# La3In4Ge (I4/mcm): solving for the biaxial strain in the (110) plane at a wanted mean nearest-neighbour distance

Question: at what biaxial strain in the (110) plane does the mean nearest-neighbour distance of La3In4Ge (I4/mcm) reach 3.0408 Å, within 0.0010 Å? I answered this with CHGNet 0.3.0 calculations in the chgnet package. Only -0.75, 0, +0.75 and +1.5 % can be run, and nothing in between.

Starting at 0 % gives 3.0449 Å.

The value so far is too high. Since stretching a crystal usually moves its atoms apart, the next setting to try is -0.75 %, which gives 3.0379 Å. Neither -0.75 % nor 0 % gets within the tolerance, although the two are neighbours and their results enclose 3.0408 Å. Closest: -0.75 % (3.0379 Å). If the value varied linearly between them, the target would be reached at about -0.44 %.